Target: a minimum direct gap of 4.450 eV ± 0.010 eV for Sc2SiGeO7 (Cm). Setting varied: biaxial strain in the (001) plane. Method: PBE in CP2K 2026.2. The geometries come from a prior relaxation with PBEsol. Runs are available only at -3, -1.5, 0, +1.5 and +3 %.

At 0 %, the starting point, the result is 4.594 eV. Since the result lies above the target and the direction of change is not yet known, a second run follows at -1.5 %: 4.673 eV.

The last two results, joined by a straight line, point to about +2.7 %. We run the nearest available setting, +3 %, and obtain 4.453 eV. This meets the target of 4.450 eV within the allowed deviation. No further runs are needed.